Calculations with PBEsol, run in VASP 6.6.1, were used to find the biaxial strain in the (0001) plane that brings the density of KLaS2 (R-3m) to 3.40 g/cm³, allowing a deviation of 0.01 g/cm³. Calculations for this entry are available only at 0, +1.5, +3 and +4.5 %.

The search begins at 0 %, where the result is 3.57 g/cm³. The value so far is too high, and since stretching a crystal usually lowers its density, the next setting to try is +3 %, which gives 3.45 g/cm³. A linear estimate from the last two results puts the target near +4.3 %, so the next run is at +4.5 %, the closest setting available, and gives 3.40 g/cm³. With this the result falls inside the tolerance, so no further runs are needed.